Determination of the biaxial strain in its plane at which SnSe2 (single layer) attains a target band gap

The aim was to find the biaxial strain in its plane at which the band gap of SnSe2 (single layer) reached 0.76 eV within 0.01 eV. This was determined from PBE calculations in ABINIT. The grid of settings comprised -1.2, 0, +1.2 and +2.4 % only.

The first run, at 0 %, gave 0.78 eV. A second run was needed to determine the direction, because the value was too high. At +2.4 % it gave 0.87 eV. The direction was therefore reversed, and the run at -1.2 % gave 0.73 eV. No available setting reproduced the target of 0.76 eV within the tolerance. It lay between the results for the neighbouring settings -1.2 % and 0 %. The better of these was 0 %, with 0.78 eV, and a straight line through both results crossed the target at approximately -0.5 %.

All runs described above are listed in the table below in the order in which they were performed.

```
strain (%)  band gap (eV)
0                    0.78
2.4                  0.87
-1.2                 0.73
```